The task is to set the share of Ge replaced by Sn so that the density of Ge8Te2Se5S (Pm) is 5.723 g/cm³, give or take 0.030 g/cm³. We use rev-vdW-DF2 calculations in VASP. The runs are limited to 0, 12.5, 50, 75 and 100 %.

The first run is at 100 %. It gives 6.000 g/cm³. The search started at one end of the range, and the result was too high. That leaves only the settings on one side. I chose 75 % for the next run. The result was 5.843 g/cm³. The last two runs give a linear estimate of about 56 %. The nearest available setting is 50 %. It gives 5.706 g/cm³. That is close enough to the target of 5.723 g/cm³. The search stops here.